## Screening crystals of space group P-3m1 for a given minimum direct gap

The aim is to find, among 13 crystals of space group P-3m1, one with a minimum direct gap of 1.292 eV to within 0.100 eV. Each candidate is calculated in turn with LDA in GPAW. Before these calculations, all structures were relaxed with a different method, PBEsol. The following table gives the known mean atomic mass for all candidates.

```
candidate  mean atomic mass (u)
KLiNb2Se4                 68.47
Ce2HfO6                   61.64
Mg3Te2Se                  67.85
YGa2InO6                  43.92
Ce2ZrO6                   51.94
Zr2HfO6                   50.77
BaMg2Bi2                 120.78
CdPb2Te2S                135.68
ScGaCu2O4                 38.22
Ce2TiO6                   47.12
Sr3P2                     64.96
Pb3Te2Se                 159.30
Y2O3                      45.16
```

Candidates are chosen using a trend seen in earlier results for crystals of space group P-3m1. Those with a higher mean atomic mass mostly show a smaller minimum direct gap.

Starting with Y2O3, we obtain 4.544 eV.

To bring the value down, the next candidate has a higher mean atomic mass. This is Pb3Te2Se at 159.30 u, giving 0.446 eV.

A linear estimate from the last two results gives a mean atomic mass of about 135.74 u. The closest remaining candidate is CdPb2Te2S, at 135.68 u, which yields 0.577 eV.

This is too low, so the next candidate has a lower mean atomic mass: BaMg2Bi2, with 120.78 u. It gives 0.563 eV.

With BaMg2Bi2, the result moved away from the target despite its mean atomic mass. The mean atomic mass is therefore not all that counts, and we continue. Since the value is below the target, we turn to KLiNb2Se4, with a lower mean atomic mass of 68.47 u. It returns 1.300 eV.

With this, the crystal that was looked for is found.